For AlAs (zinc blende), the strain along [111] under uniaxial stress is sought that gives a volume per atom of 21.603 Å³, with a tolerance of 0.010 Å³. All runs use GFN1-xTB in tblite. Only the settings -1, -0.5, 0, +0.5 and +1 % are available for the calculations.

The first run is made at +0.5 % and gives 21.754 Å³. At this stage the result is too high, and stretching a crystal usually gives it more volume. Setting -0.5 % is therefore run next. It gives 21.657 Å³. A straight line through the last two runs reaches the target at about -1.06 %. The nearest available setting is -1 %, which gives 21.606 Å³. That lies within the tolerance, and no further runs are needed.